Here's the question. We have 13 crystals that contain ruthenium. Which one has a density of 10.094 g/cm³, within 0.300 g/cm³? We calculate the density with MACE-MPA-0 in MACE 0.3.16, one candidate at a time. We don't have to calculate the mean atomic mass. It's already known for every candidate:

| candidate | mean atomic mass (u) |
|---|---|
| AlCoCuRu (P4mm) | 62.6 |
| Ca2ScRuO6 (C2/m) | 32.2 |
| TiNb2Ru3 (P-3m1) | 89.5 |
| IrRuSi2 (P2_1) | 87.4 |
| Fe3RuW2 (Ama2) | 106.0 |
| ZrRuSnPbO6 (R3m) | 61.4 |
| TaRuSn2O6 (Pmm2) | 61.5 |
| Co2Ni2Pt3Ru (P4mm) | 115.2 |
| NiRu2 (fluorite) | 86.9 |
| CoRu3 (Pmm2) | 90.5 |
| Ba3CaRu2O9 (P-3m1) | 53.2 |
| Hf2VRu (P4/mmm) | 127.2 |
| Al2FeRuO6 (R3) | 30.7 |

For crystals that contain ruthenium, a higher mean atomic mass mostly goes with a higher density. That is what earlier results show. So it guides our choice.

The first run is ZrRuSnPbO6, and it gives 7.266 g/cm³. Too low. So next we want a higher mean atomic mass. That's IrRuSi2, at 87.4 u. It gives 11.091 g/cm³. A linear estimate from the last two results says: mean atomic mass near 80.6 u. The nearest candidate left is NiRu2, with 86.9 u. Result: 9.784 g/cm³. That was three runs in total. Put the results next to the search rule and we get a window for the mean atomic mass, from 86.9 u to 87.4 u. None of the untried crystals fits in that window. The nearest value we saw was for NiRu2: 9.784 g/cm³.